## Searching among crystals that contain zinc for a chosen band gap

Which of 11 crystals that contain zinc comes to a band gap of 2.048 eV, within 0.100 eV, is found by calculating the candidates one after another with sX-LDA in VASP 6.6.1. The crystal structures used here had been relaxed beforehand with a different method, PBEsol.

The mean atomic mass of every candidate is already known and is listed in the table below.

```
candidate,structure,mean atomic mass (u)
ZnO,P6_3/mmc,41
Zn4Ge2SnPbAs8,C2,83
Zn2GePbAs4,C2,89
ZnSnF6,R-3,37
ZnCu2SiS4,I-4,44
Zn2GeSnAs4,I-4,78
ZnBe3Cd2Te3Se3,P31m,78
Zn2Cu4SiGeS8,C2,46
ZnS,P6_3/mmc,49
Zn4Te2SeS,Cm,78
ZnSe,P6_3/mmc,72
```

In earlier results for crystals that contain zinc, the mean atomic mass and the band gap have mostly moved in opposite directions, so that a higher mean atomic mass meant a smaller band gap. The search follows this trend.

Starting with Zn2GeSnAs4, we find a band gap of 0.704 eV. To bring the value up toward the target, we take ZnSe, with a lower mean atomic mass of 72 u. Its result is 0.850 eV. Too low, so we move to a lower mean atomic mass. The choice is ZnS, whose mean atomic mass is 49 u, and its result is 2.064 eV. With this, the target of 2.048 eV is met within the tolerance, and the search among the crystals is over.